## Searching crystals that contain aluminium for a target effective electron mass

The question here is which of the 11 crystals that contain aluminium comes to an effective electron mass of 0.16 mₑ, to within 0.04 mₑ. Calculations are done one candidate at a time, with PBEsol in VASP 6.6.1.

Values of band gap from earlier calculations are listed for every candidate below.

| candidate | structure | band gap (eV) |
|---|---|---|
| ScAl3B2N6 | Cm | 1.524 |
| YAlN2 | I4_1/amd | 1.037 |
| BeAl2C2 | P-3m1 | 0.951 |
| YAl2Ga3N6 | P3m1 | 2.126 |
| ScAl2In3N6 | P2/m | 0.968 |
| Y2Al3BN6 | Cm | 2.027 |
| Al2TeS2 | I4_1md | 2.555 |
| AlIn2As3 | Cm | 0.298 |
| LiAlO2 | Pna2_1 | 4.927 |
| ScAlO3 | I4/mcm | 2.729 |
| AlAgTeS | C2 | 0.940 |

The choice was guided by earlier results for crystals that contain aluminium: where the band gap is larger, the effective electron mass is mostly larger as well.

First candidate: AlIn2As3, 0.03 mₑ.

Too low. Moving to a larger band gap, the search takes BeAl2C2, at 0.951 eV, which returns 0.38 mₑ.

On a linear estimate the target corresponds to a band gap of about 0.541 eV. Among those left, AlAgTeS lies closest with 0.940 eV. Its result is 0.17 mₑ.

This crystal meets the target within the tolerance, and the search finished after three runs.